The exercise asked which of 12 crystals of space group P6_3/mmc had a density of 8.4 g/cm³, within 0.2 g/cm³. The density was calculated with LDA in GPAW 26.7.0, one candidate at a time. Before any runs were made, the mean atomic mass of every candidate was available, and the table listed it.

```
candidate  mean atomic mass (u)
MgO                          20
YScO3                        36
SrAuSb                      135
TiS2                         37
CaAuSb                      120
AlInSe3                      76
TiBeSi                       28
ScAgO2                       46
NiSb                         90
VSe2                         70
HfBeSi                       72
GaInSe3                      84
```

Earlier data on crystals of space group P6_3/mmc showed a higher mean atomic mass mostly paired with a higher density. The next candidate was chosen with this in mind. Starting with AlInSe3, we found a density of 5.4 g/cm³. The last value fell short of the target, so SrAuSb, with its higher mean atomic mass of 135 u, was calculated next, giving 8.5 g/cm³. This crystal met the target within the tolerance, and the search ended after two runs.